We next determine the biaxial strain in the (0001) plane that gives Si2GeC (P6_3mc) a mean nearest-neighbour distance of 2.0733 Å, within 0.0020 Å, through a series of PBE calculations in the unnamed plane-wave code. Runs are available at 0, +1.5, +3 and +4.5 % and at no other settings.

At +4.5 %, the starting point, the result is 2.0852 Å.

The value so far is too high. Since stretching a crystal usually moves its atoms apart, the next run moved to +3 %, which gave 2.0731 Å.

This is within the tolerance of the target value, so the search ends here after two runs.